For InSbSe3 (R3m), we search for the biaxial strain in the (0001) plane that brings the minimum direct gap to 0.68 eV, allowing a deviation of 0.01 eV. All runs use LDA in FLEUR. A relaxation with r2SCAN+D3(BJ) preceded these calculations and provided the crystal structures. Only the following settings are available for runs: -1.5, -0.75, 0, +0.75 and +1.5 %.

The first run, at 0 %, gives 0.64 eV. The value is below the target. With only one run we do not yet know the direction, so we try −1.5 % and obtain 0.60 eV.

A straight line through the last two runs reaches the target at about +1.50 %. The nearest available setting is +1.5 %, which gives 0.71 eV. The linear estimate from the last two runs is about +0.68 %. The nearest setting we can use is +0.75 %, and it yields 0.68 eV. This result is close enough to the target of 0.68 eV, and we stop here after four runs.